What biaxial strain in the (001) plane brings the volume per atom of Ni3PtSi3Ge (Pm) to 13.684 Å³? We accept anything within 0.020 Å³ and find it with PBE calculations in CP2K 2026.2. The list of possible settings is short: -0.8, 0, +0.8 and +1.6 %. Nothing outside that list can be run.

A first run at +0.8 % gives 13.572 Å³.

The value so far is too low. We know that stretching a crystal usually gives it more volume, so the next setting should be on the side this points to. That is +1.6 %, and it gives 13.674 Å³. That is within the tolerance, and the search stops after two runs.